The question here is at which pressure the mean nearest-neighbour distance of In3Ag2Au3Pd4 (P-3m1) reaches 2.779 Å, within 0.003 Å. We answer it with PET-OMat-S calculations in UPET 0.3.1. Only a fixed set of settings is available for runs, namely 0, 3, 6, 9 and 12 GPa.

Starting at 9 GPa, we get 2.746 Å. Running 6 GPa next gives 2.760 Å. The choice of side comes from the fact that pressure usually brings the atoms closer together, and the value before it was too low. The last two runs, joined by a straight line, point to about 1.9 GPa. So we take 3 GPa, the closest available setting, which gives 2.777 Å. With that, the result is inside the tolerance and no further runs are needed.